At what strain along [001] under uniaxial stress does YSc2Ga2N5 (Imm2) reach a density of 5.74 g/cm³, to within 0.01 g/cm³? Calculations with r2SCAN+D3(BJ) in the unnamed code answer this. The runs are restricted to -1.6, -0.8, 0, +0.8 and +1.6 %. No other settings can be used.

A first calculation at 0 % yields 5.72 g/cm³. As stretching a crystal usually lowers its density, and the result so far is too low, -1.6 % is tried next. It yields 5.77 g/cm³. On a straight line through the two most recent points, the target would be met at about -0.64 %. The closest available setting, -0.8 %, gives 5.74 g/cm³. That is close enough to the target of 5.74 g/cm³, and the search stops after three runs.